**The volume per atom of SiGeO4 (Pmn2_1) as the biaxial strain in the (001) plane is varied**

We sought the biaxial strain in the (001) plane at which the volume per atom of SiGeO4 (Pmn2_1) reaches 8.95 Å³, within 0.01 Å³. The volume per atom was calculated with rigid-ion Morse in LAMMPS. Only 0, +0.8, +1.6 and +2.4 % are available as settings for the runs.

The run at 0 % gives 8.87 Å³.

The current result is too low. Because stretching a crystal usually gives it more volume, the search moved to +0.8 %, which gave 8.95 Å³.

The result is close enough to 8.95 Å³, so no further runs were needed.